For ZrNbCrN3 (I4mm), we searched for the biaxial strain in the (001) plane that brings the density to 7.115 g/cm³, allowing a deviation of 0.009 g/cm³, using PET-OMat-S as implemented in UPET 0.3.1. Runs are available at -1, -0.5, 0, +0.5 and +1 % and at no other settings.

A first run at 0 % returns 7.073 g/cm³.

The value so far is too low. Since stretching a crystal usually lowers its density, the next run moved to -0.5 %, which gave 7.110 g/cm³. The value 7.110 g/cm³ at -0.5 % is close enough to 7.115 g/cm³, which completes the search in two runs.